Using r2SCAN in the unnamed plane-wave code, the substitution energy is calculated for candidates from a set of 14 phosphorus-doped crystals, one after another, until one reaches 6.532 eV within 0.300 eV. From earlier calculations, the change in volume per atom is known for every candidate. The values are shown below.

| candidate | crystal structure | defect | change in volume (%) |
|---|---|---|---|
| Ca2SnO4 | Pbam | P-doped, cell of 28 atoms | 5.5 |
| ZnGa2O4 | spinel | P-doped, cell of 28 atoms | 5.0 |
| BaGeB2O6 | R-3 | P-doped, cell of 40 atoms | 3.9 |
| CaMoO4 | I4_1/a | P-doped, cell of 24 atoms | 7.3 |
| Zn4SiSnO8 | F-43m | P-doped, cell of 56 atoms | 2.6 |
| TiSiC2 | P3m1 | P-doped, cell of 48 atoms | 2.2 |
| MgZnSe2 | R-3m | P-doped, cell of 52 atoms | −0.3 |
| Si3GeC2 | Cmc2_1 | P-doped, cell of 24 atoms | −1.5 |
| GaTlTeSe | Ama2 | P-doped, cell of 32 atoms | −1.8 |
| Pb3SeS2 | I4/mmm | P-doped, cell of 30 atoms | −0.7 |
| ZnGa2S4 | P-42m | P-doped, cell of 28 atoms | 0.8 |
| Y4HfN5 | I4/m | P-doped, cell of 30 atoms | 3.6 |
| ThSiS | I4/mmm | P-doped, cell of 30 atoms | 0.3 |
| Sr2As | I4/mmm | P-doped, cell of 30 atoms | −0.5 |

Earlier results for phosphorus-doped crystals show that those with a larger change in volume per atom mostly have a higher substitution energy. This guides the choice of candidates.

The search begins with P-doped TiSiC2, and the calculation gives 1.444 eV. The result lies below the target, so the search turns to P-doped Ca2SnO4, whose change in volume per atom of 5.5 % is larger. Its calculated value is 6.268 eV. This crystal meets the target of 6.532 eV within the tolerance, and the search ends after two runs.